The goal is a defect formation energy of 1.773 eV, within 0.200 eV, among 12 point defects in crystals that contain beryllium. The candidates are calculated one by one with SevenNet-0 in SevenNet 0.13.0. For each candidate, the outward shift of the neighbours is known from earlier work, and the table below summarises it.

| candidate | crystal structure | defect | mean outward shift of neighbours (Å) |
|---|---|---|---|
| Zn3BeO4 | I-42m | O vacancy, cell of 31 atoms | 0.41 |
| ScBe5 | P6/mmm | Be vacancy (6-fold site), cell of 35 atoms | −0.02 |
| CsBe2BO3F2 | R32 | F vacancy, cell of 35 atoms | 0.52 |
| Be2SiSnN4 | I-4 | Sn vacancy, cell of 31 atoms | 0.52 |
| BeO | wurtzite | Be vacancy, cell of 35 atoms | 0.15 |
| BeCdSi2P4 | I-4 | Be vacancy, cell of 31 atoms | −0.12 |
| TiBe12 | I4/mmm | Be vacancy (14-fold site), cell of 51 atoms | 0.00 |
| Be2Hg5Te7 | R3m | Hg vacancy (site 4 of 5), cell of 41 atoms | −0.39 |
| Be4TeO7 | F-43m | O vacancy (4-fold site), cell of 47 atoms | 0.30 |
| MgZn2BeS4 | R3m | Zn vacancy (site 1 of 2), cell of 31 atoms | −0.08 |
| KBe2BO3F2 | R32 | K vacancy, cell of 35 atoms | 0.15 |
| LaBeSbO | P4/nmm | La vacancy, cell of 31 atoms | 0.28 |

Earlier results for point defects in crystals that contain beryllium show that those with a larger outward shift of the neighbours mostly have a higher defect formation energy, and this guides which candidate to try next.

For the Sn vacancy in Be2SiSnN4, the first candidate, the calculation yields 4.431 eV.

The target lies below this value. The next crystal should have a smaller outward shift of the neighbours, and the La vacancy in LaBeSbO, at 0.28 Å, is chosen. Its result is 6.185 eV.

With the La vacancy in LaBeSbO the value moved the wrong way, so factors other than the outward shift of the neighbours must play a part. The search goes on. Because the result is too high, we choose the Be vacancy in BeCdSi2P4 next, whose outward shift of the neighbours of −0.12 Å is smaller. Its value is 1.780 eV.

With this result the search is complete, as this crystal is the one we set out to find.